**Protocol: selecting one of the crystals that contain manganese by its maximum atomic spin moment**

I want to find, among 11 crystals that contain manganese, one with a maximum atomic spin moment of 4.13 μB, within 0.07 μB. I compute the candidates one after another with PBEsol in Quantum ESPRESSO. From earlier calculations I already have the volume per atom for every candidate:

| candidate | structure | volume per atom (Å³) |
|---|---|---|
| MnInNi2 | Heusler | 13.16 |
| MnNiPt | P3m1 | 13.09 |
| MnNiTe2 | R-3m | 19.95 |
| MnAsPO6 | P312 | 9.87 |
| K4Na2MnCl8 | I4/mmm | 28.65 |
| MnFeCo6Si8 | R3 | 10.67 |
| ZrMnF6 | Fm-3m | 17.27 |
| BaMnAu2 | P4/mmm | 21.82 |
| MgMnTe2 | P-3m1 | 24.59 |
| MnSnO3 | R-3 | 11.93 |
| MnBe2Co | Heusler | 9.03 |

Guide for the search: among crystals that contain manganese, earlier results show that a larger volume per atom mostly comes with a larger maximum atomic spin moment.

1. I start with MnInNi2. Its maximum atomic spin moment comes out as 3.42 μB.
2. With the result below the target, I go to a larger volume per atom and calculate ZrMnF6 (17.27 Å³). It gives 4.17 μB.

With this crystal the target is met, and I end the search after two runs.